Strain along [001] under uniaxial stress needed to reach a target uniaxial stress for Co3O4 (Fd-3m)

At which strain along [001] under uniaxial stress does the uniaxial stress of Co3O4 (Fd-3m) reach 1.615 GPa, within 0.100 GPa? Calculations with PET-MAD-S 1.6 in UPET answer this. Runs are possible only at -1.5, -0.75, +0.75 and +1.5 %.

At −1.5 %, the first run gives −1.055 GPa. It is known that more stretching needs more tensile stress. With the current value too low, that points to −0.75 %, and the run there gives −0.528 GPa.

By a linear estimate, the target lies at about +2.30 %. Running at the nearest setting, +1.5 %, yields 1.602 GPa. After three runs, +1.5 % gives 1.602 GPa, which meets the target of 1.615 GPa.